## Selecting among crystals of space group Pmm2 by shear modulus

Which of the 11 crystals of space group Pmm2 has a shear modulus of 45.6 GPa? A result within 7.0 GPa is accepted, and the shear modulus is obtained for each candidate separately from PET-MAD-S 1.6 calculations in UPET. For each candidate, the volume per atom has been calculated previously. These values are collected in the table.

| candidate | volume per atom (Å³) |
|---|---|
| Ba4AlSn3 | 39.2 |
| Mg3CdSeS3 | 24.1 |
| BaCaCu2Si2 | 22.8 |
| HfNb2MoN4 | 10.7 |
| TaNb3Sb4 | 21.4 |
| ZrHf3CN3 | 12.0 |
| Mg3CdTe2SeS | 29.2 |
| AlIn3SbN3 | 17.9 |
| TiTaNbN3 | 10.5 |
| ZnGeCS | 15.5 |
| GaInSbAs | 28.6 |

Earlier results for crystals of space group Pmm2 show a tendency for a larger volume per atom to go with a lower shear modulus, and this tendency guides the search.

A first calculation is made for GaInSbAs, giving 28.0 GPa.

As the result is too low, Mg3CdSeS3 is taken next, its volume per atom of 24.1 Å³ being smaller. The calculation gives 19.4 GPa.

The rule of thumb is not followed by Mg3CdSeS3, whose result lies further from the target. Factors other than the volume per atom must therefore play a part, and the search is continued. A value below the target calls for a crystal with a smaller volume per atom. The choice falls on TaNb3Sb4 (21.4 Å³), which yields 50.4 GPa.

The search is concluded here, as this crystal gives the required value.